## Finding the pressure that gives SiGe5N8 (Pm) a chosen volume per atom

Our goal: tune the pressure until the volume per atom of SiGe5N8 (Pm) comes to 11.187 Å³, to within 0.060 Å³. Each run is a PBE calculation done in CP2K 2026.2. The settings we can run are 0, 5, 10 and 20 GPa, and those are the only ones available to us.

A first run at 10 GPa gives 11.781 Å³.
Here the physics tells us where to go: pressure lowers the volume per atom. Our value is too high, so we step to 20 GPa and get 11.153 Å³.
This result is close enough to the target of 11.187 Å³, which ends the search.
Interpolating between the runs, the value of exactly 11.187 Å³ would sit at about 19.46 GPa.